# MgSiO3 (R32): solving for the strain along [1-100] under uniaxial stress that yields a given density

We want to find the strain along [1-100] under uniaxial stress at which MgSiO3 (R32) has a density of 3.71 g/cm³, give or take 0.01 g/cm³. The runs use PBE in VASP 6.6.1. You can choose from -2.4, -1.2, 0, +1.2 and +2.4 %. Other settings cannot be run.

The first run, at 0 %, gives 3.74 g/cm³. The result so far is too high. Since stretching a crystal usually lowers its density, the next run moves to +1.2 %, which gives 3.71 g/cm³. That meets the target: at +1.2 %, the value is 3.71 g/cm³. The search took two runs.